Which of 15 crystals that contain arsenic has a band gap of 1.434 eV, within 0.060 eV? The band gap is calculated with GLLB-SC in GPAW 26.7.0, one candidate at a time. Geometries come from an earlier relaxation with r2SCAN. The mean atomic mass of each candidate, known beforehand, is listed below.

| candidate | structure | mean atomic mass (u) |
|---|---|---|
| Ga3AlAs4 | P-43m | 67.0 |
| BaMg2AsP | P3m1 | 58.4 |
| Ga2AsP | Cm | 61.3 |
| Al2InAs3 | P3m1 | 65.6 |
| B2AsP | Cm | 31.9 |
| Tl3AsS3 | R3m | 112.0 |
| KAs4BrO6 | P6/mmm | 42.9 |
| GaInAsP | Pmm2 | 72.6 |
| Ge2As2Te3S2 | Cm | 82.4 |
| Ga2In2AsP3 | Amm2 | 67.1 |
| AlGa2As3 | Imm2 | 65.2 |
| MgSiAs2 | I-42d | 50.6 |
| AlIn2As3 | Imm2 | 80.2 |
| CaBe2As2 | P-3m1 | 41.6 |
| SrCd2As2 | P-3m1 | 92.5 |

Among crystals that contain arsenic, a higher mean atomic mass has mostly gone with a smaller band gap in earlier results, and the search uses this. Starting with SrCd2As2, the band gap comes out at 0.745 eV. The value falls short of the target, so the next candidate has a lower mean atomic mass. AlIn2As3, at 80.2 u, gives 0.954 eV. Linear estimate: mean atomic mass ≈ 52.0 u. Closest remaining candidate: MgSiAs2, at 50.6 u. Result: 2.233 eV. The linear estimate is a mean atomic mass of about 69.1 u. Of the remaining candidates, Ga2In2AsP3 comes closest with 67.1 u, and it gives 1.282 eV. A straight line through the last two results gives a target mean atomic mass of about 64.5 u. AlGa2As3, at 65.2 u, is the closest one left and yields 1.714 eV. Too high, so next comes a crystal with a higher mean atomic mass: Ga3AlAs4, at 67.0 u. It gives 1.470 eV. The target is met by Ga3AlAs4, at 1.470 eV, found after six runs.